Task: pick out, from 14 crystals of space group Pnnm, one with a formation energy of −1.08 eV/atom (within 0.07 eV/atom). The formation energy comes from r2SCAN runs in the unnamed plane-wave code, one crystal per run. The mean atomic mass is already known for every candidate. It is listed below.

```json
[
  {"candidate": "Ag2B", "mean atomic mass (u)": 75.52},
  {"candidate": "TiMoN2", "mean atomic mass (u)": 42.96},
  {"candidate": "GaSe", "mean atomic mass (u)": 74.35},
  {"candidate": "AlSe", "mean atomic mass (u)": 52.98},
  {"candidate": "NbMoN2", "mean atomic mass (u)": 54.22},
  {"candidate": "FeTe2", "mean atomic mass (u)": 103.68},
  {"candidate": "CN", "mean atomic mass (u)": 13.01},
  {"candidate": "RuS2", "mean atomic mass (u)": 55.06},
  {"candidate": "SrCl2", "mean atomic mass (u)": 52.84},
  {"candidate": "InSe", "mean atomic mass (u)": 96.90},
  {"candidate": "MgNb2S4", "mean atomic mass (u)": 48.34},
  {"candidate": "VMoN2", "mean atomic mass (u)": 43.73},
  {"candidate": "Pt2B", "mean atomic mass (u)": 133.66},
  {"candidate": "RuAs2", "mean atomic mass (u)": 83.64}
]
```

For crystals of space group Pnnm, earlier results link mean atomic mass and formation energy. Where the mean atomic mass is higher, the formation energy is mostly higher too. That steers the search. InSe comes first. Its formation energy is −0.64 eV/atom. The result is above the target. We move to RuAs2, with a lower mean atomic mass of 83.64 u. Its result is −0.46 eV/atom. This goes the wrong way. RuAs2 breaks the rule of thumb, which shows that the mean atomic mass alone does not decide. The search continues. A lower mean atomic mass should bring the value down. So we try RuS2, at 55.06 u. The result is −0.70 eV/atom. This is above the target. Next comes TiMoN2, whose mean atomic mass is lower: 42.96 u. It gives −1.12 eV/atom. This is the crystal we were looking for.